At which biaxial strain in the (0001) plane does the maximum zone-centre phonon frequency without LO shift of Al4GaAs4P (R3m) reach 427.86 cm⁻¹, within 0.70 cm⁻¹? This is answered with PBE calculations in the unnamed plane-wave code. The calculations are limited to -2, -1, 0, +1 and +2 %, and no other settings are possible.

A first calculation at 0 % gives 423.80 cm⁻¹. Too low. One run alone does not tell which way to move, so a second run follows at -1 %, giving 427.55 cm⁻¹. With this, the target 427.86 cm⁻¹ is met within the tolerance. The search is complete.